# Tuning the Fermi velocity of MoB (Cmcm) by biaxial strain in the (010) plane

For MoB (Cmcm), the biaxial strain in the (010) plane is varied until the Fermi velocity comes to 5.808 ×10⁵ m/s within 0.006 ×10⁵ m/s. Method: OFR2, program: VASP. No settings other than -0.5, 0, +0.5 and +1 % can be run.

Starting at 0 %, a value of 5.850 ×10⁵ m/s is found. This is too high. The direction is not known from one run, so a second run is made at +1 %. It gives 5.775 ×10⁵ m/s. By a straight line through the two latest results, the target lies at about +0.56 %. The run at +0.5 %, nearest to it, gives 5.808 ×10⁵ m/s. This is within the tolerance, and the search ends.

The runs described above are tabulated below in order of execution.

| strain (%) | mean Fermi velocity (×10⁵ m/s) |
|---|---|
| 0 | 5.850 |
| 1 | 5.775 |
| 0.5 | 5.808 |